The task is to find the biaxial strain in its plane at which Ge2CO2 (single layer) has a band gap of 3.782 eV, within 0.010 eV. For this, calculations are made with PBE0@PBE in GPAW. The structures were not relaxed in these calculations. They had already been relaxed with PBEsol. For this question, the settings at which runs can be carried out are -3, -1.5, 0, +1.5 and +3 %, and no others.

First, the calculation is run at 0 %, giving 3.881 eV. Since the value is too high and the right direction is not yet known, a second run is made at −3 %. This gives 3.936 eV. The last step was in the wrong direction. For this reason the next calculation is made at +1.5 %, on the other side, and 3.816 eV is found. A linear estimate from the last two runs puts the target at about +2.8 %. Since the nearest setting that can be used is +3 %, the next run is made there. It gives 3.741 eV. The search ends here without success. Between +1.5 % and +3 % there is no further setting, and the target of 3.782 eV is passed somewhere between their results, yet both lie outside the tolerance. +1.5 % gives the nearest value, 3.816 eV. Interpolating linearly, about +2.2 % would be needed.